### Screening films that contain beryllium by band gap

Which of 16 films that contain beryllium has a band gap of 8.0 eV, within 0.2 eV? Candidates are calculated one at a time with r2SCAN using VASP. Each candidate has a known mean nearest-neighbour distance from previous calculations. The table shows these values.

```
candidate,crystal structure,film,mean nearest-neighbour distance (Å)
BeAu(001),P2_13,11.6 Å,2.40
Zn2BeSeS2(010),Imm2,5.6 Å,2.19
BeSiAs2(110),I-42d,3.8 Å,2.22
MgBeHgS3(11-20),P3m1,5.8 Å,2.23
BeSe(110),zinc blende,3.6 Å,2.13
MgBe2As2(11-20),P-3m1,11.3 Å,2.34
Zn2BeS3(11-20),P3m1,3.7 Å,2.13
BeO(001),P4_2/mnm,10.8 Å,1.58
ZnBeHgTe3(010),Cm,8.5 Å,2.51
ZrBeB(11-20),P-6m2,8.5 Å,2.09
Zn2BeTeS2(010),Imm2,3.9 Å,2.22
BeNi(110),CsCl type,7.3 Å,2.22
BeS(10-10),wurtzite,14.8 Å,2.07
Be4CdSe2S3(11-20),R3m,5.4 Å,2.12
BeF2(0001),P3_121,12.2 Å,1.51
BeCd4Te3Se2(010),Cm,8.7 Å,2.53
```

The choice of candidate relies on earlier results for films that contain beryllium. In those results, the band gap is mostly smaller where the mean nearest-neighbour distance is larger.

Candidate one is ZrBeB(11-20). Its calculated band gap is 0.0 eV. The last result is too low. A smaller mean nearest-neighbour distance should help, so BeF2(0001) (1.51 Å) is calculated. It gives 7.9 eV. The search is complete after two runs. This crystal meets the target.